Among 12 crystals that contain titanium, we look for a formation energy of −0.95 eV/atom, with a tolerance of 0.08 eV/atom. The formation energy is calculated with LDA in SIESTA 5.4.2, one crystal after another. From earlier calculations, the candidates have the following mean nearest-neighbour distances.

| candidate | mean nearest-neighbour distance (Å) |
|---|---|
| Ti5Nb2N7 (C2/m) | 2.089 |
| Ti2TeSe3 (P3m1) | 2.586 |
| TiAl5CoW (P4/mmm) | 2.610 |
| TiC (rock salt) | 2.135 |
| TiVO4 (Pmc2_1) | 1.806 |
| TiVC2 (P4/mmm) | 2.083 |
| HfTiSe4 (Cmmm) | 2.530 |
| Ti4Al2BiSb (Pmm2) | 2.806 |
| TiNbIr2O8 (Imm2) | 1.933 |
| Ti2NbGe6 (C222) | 2.635 |
| ZrHfTiTe6 (R3) | 2.788 |
| ZrHfTiSe6 (R3) | 2.582 |

Earlier results for crystals that contain titanium show that those with a larger mean nearest-neighbour distance mostly have a higher formation energy. This guides the choice of candidates.

First we calculate ZrHfTiSe6 and obtain −1.32 eV/atom.

This is too low, so we go to a crystal with a larger mean nearest-neighbour distance: ZrHfTiTe6, whose mean nearest-neighbour distance is 2.788 Å. It gives −0.82 eV/atom.

We need a lower value, so we choose TiAl5CoW with its smaller mean nearest-neighbour distance of 2.610 Å. It gives −0.20 eV/atom.

The result for TiAl5CoW moved away from the target, against the rule of thumb. So the mean nearest-neighbour distance is not all that counts. We continue the search. We need a lower value, so we choose Ti2TeSe3 with its smaller mean nearest-neighbour distance of 2.586 Å. It gives −0.94 eV/atom.

So this is the crystal that matches the target of −0.95 eV/atom, and the search ends.